Calculations with Quantum ESPRESSO at the PBEsol level are used to find the biaxial strain in the (001) plane at which InAgW2O8 (P2/c) has a volume per atom of 12.20 Å³ ± 0.02 Å³. The permitted settings are -2.4, -1.6, -0.8 and 0 %. No other values can be requested.

Starting value: 12.44 Å³ at 0 %. The current value is too high. Since stretching a crystal usually gives it more volume, the next setting is -0.8 %, which gives 12.33 Å³. A linear estimate based on the last two runs gives -1.75 %. The closest available setting is -1.6 %. It yields 12.21 Å³. This is within the tolerance, and the search ends.